We search among 10 crystals with the rock-salt structure for one with a refractive index of 2.58 within 0.05, computing one candidate after the other with PBE in VASP. From earlier calculations we already know the band gap of every candidate. The table collects these values.

| candidate | band gap (eV) |
|---|---|
| SrS | 2.500 |
| KBr | 4.306 |
| SrTe | 1.768 |
| MgO | 4.490 |
| CaTe | 1.559 |
| AgCl | 0.919 |
| MgTe | 0.421 |
| GaN | 0.375 |
| RbH | 2.917 |
| KCl | 5.044 |

To choose candidates, we use a trend from earlier results: among crystals with the rock-salt structure, a larger band gap mostly comes with a lower refractive index. GaN comes first. Its refractive index is 2.92. We need a larger band gap and take SrTe, with 1.768 eV. It returns 2.44. Fitting a straight line to the last two results places the target at a band gap of about 1.362 eV. CaTe, at 1.559 eV, is the closest of those left, and its result is 2.57. This meets the target 2.58, so this crystal is the one we look for. The search ends after three runs.